Tuning the mean nearest-neighbour distance of Cr3Pt (Pm-3n) through the share of Cr replaced by W

This search looks for the share of Cr replaced by W at which the mean nearest-neighbour distance of Cr3Pt (Pm-3n) equals 2.568 Å, with a tolerance of 0.009 Å. The calculations are done with SevenNet-0 in SevenNet. Results can be obtained at 0, 33.3, 50, 83.3 and 100 %, but not at intermediate settings.

The search begins at 0 %, which gives 2.406 Å. A value too low at the extreme setting leaves settings on one side only. Of these, 50 % comes next. Its result is 2.504 Å. A linear estimate from the last two results puts the target near 83 %. The closest setting available, 83.3 %, gives 2.564 Å. The search ends here, after three runs. The result is within the tolerance.

For reference, the runs are tabulated below in the sequence in which they were carried out.

```
share replaced (%)  mean nearest-neighbour distance (Å)
0                                                 2.406
50                                                2.504
83.3                                              2.564
```